At which biaxial strain in the (0001) plane does the density of Li16Nb2N8O (R-3) reach 2.706 g/cm³, within 0.005 g/cm³? This is determined by calculations with PET-OMat-S in UPET. No settings other than -1.6, -0.8, 0, +0.8 and +1.6 % can be run.

A first run at 0 % gives 2.683 g/cm³. Because stretching a crystal usually lowers its density, and the value obtained so far is too low, the search was moved to −0.8 %. This run gave 2.707 g/cm³. The result lies within the tolerance of the target, so the search was ended after two runs. For exactly 2.706 g/cm³, interpolation between runs gives about −0.767 %.